We determine the strain along [010] under uniaxial stress for which the uniaxial stress of Ba3HfTi2O9 (Pmm2) equals −1.9 GPa within 0.4 GPa, and we do so by running PBE calculations in VASP 6.6.1. The calculations are possible at -1.6, -0.8, +0.8 and +1.6 % and at no other setting.

We start at −1.6 % and obtain −3.8 GPa. The current value is too low, and more stretching needs more tensile stress. The next setting is therefore +0.8 %. It returns 1.8 GPa. We fit a straight line to the last two runs and find the target at roughly −0.79 %. Running at −0.8 %, the nearest available setting, gives −1.9 GPa. The search stops here, with three runs in total, because this value matches −1.9 GPa closely enough.